At which strain along [0001] under uniaxial stress does the volume per atom of BiTeCl (P6_3mc) come to 33.682 Å³, within 0.030 Å³? This is determined with rVV10 in the unnamed plane-wave code. The accessible settings are limited to -0.75, 0, +0.75 and +1.5 %.

The calculation at 0 % comes first and gives 33.602 Å³. +0.75 % is chosen next because the value is too low and stretching a crystal usually gives it more volume. It gives 33.732 Å³. No setting meets the tolerance. The target 33.682 Å³ lies between the results for the neighbouring settings 0 % and +0.75 %, and neither is close enough. The closest is +0.75 %, with 33.732 Å³. Linear interpolation reaches the target at about +0.46 %.